## Search over strain along [0001] under uniaxial stress for a chosen band gap of Sc2Ge2Te5 (P-3m1)

This search looks for the strain along [0001] under uniaxial stress at which the band gap of Sc2Ge2Te5 (P-3m1) hits 0.619 eV to within 0.007 eV, using vdW-DF as implemented in SIESTA 5.4.2. Before these calculations, all structures had been relaxed with rev-vdW-DF2. Only -3.6, -2.4, -1.2 and 0 % are available as settings for a run.

At -3.6 % the result is 0.546 eV. Because the first run already used an extreme setting and its value was too low, the search can only move in one direction. We tried -1.2 % next, which gives 0.681 eV.

A straight line through the last two runs reaches the target at about -2.3 %. The nearest setting we can use is -2.4 %, and it gives 0.616 eV. This is within the tolerance, and the search is complete after three runs.